Finding the strain along [0001] under uniaxial stress that gives Hf2TlC (P6_3/mmc) the wanted transverse strain

Question: at which strain along [0001] under uniaxial stress does Hf2TlC (P6_3/mmc) reach a transverse strain of 0.636 %, to within 0.050 %? The answer comes from r2SCAN calculations run in GPAW. We only have calculations at -3, -1.5, +1.5 and +3 %, so those are the settings to choose from.

At +1.5 %, the first result is -0.262 %. The value so far is too low. Since a crystal that is stretched in one direction usually shrinks across it, the next setting to try is -1.5 %, which gives 0.283 %.

The last two points, joined by a straight line, hit the target at about -3.4 %. At -3 %, the nearest setting on offer, the result is 0.603 %. That is within the tolerance, so the search stops here.

Here are all the runs described above, in the order they were made.

| strain (%) | transverse strain (%) |
|---|---|
| 1.5 | -0.262 |
| -1.5 | 0.283 |
| -3 | 0.603 |